The aim was to identify the biaxial strain in its plane at which NbReS4 (single layer) has a film height of 3.09 Å, within 0.01 Å. To this end, PBEsol calculations were carried out with GPAW. The search is limited to the values 0, +1.2, +2.4 and +4.8 %, at which calculations can be performed.

At +2.4 %, a value of 3.14 Å was obtained. The value was too high. To establish the direction of the change, a further run was carried out at +1.2 %, which gave 3.16 Å. A straight line through the last two runs reaches the target at about +5.4 %. The nearest available setting, +4.8 %, gave 3.09 Å. The deviation from the target of 3.09 Å is smaller than the tolerance, and the search was stopped at this point.